For ScNbInC (P6_3mc), we seek the thickness of a film with (10-10) faces that brings the work function to 4.041 eV, allowing a deviation of 0.030 eV. The values come from Quantum ESPRESSO calculations with PBE. Calculations are available at 5.6, 8.4, 11.3 and 14.1 Å and at no other settings.

Starting at 11.3 Å gives a value of 3.367 eV.

Too low as it stands, the result leaves open which direction to take, so a second calculation follows at 5.6 Å. It yields 4.038 eV. With this result inside the tolerance, the search stops here, having taken two runs.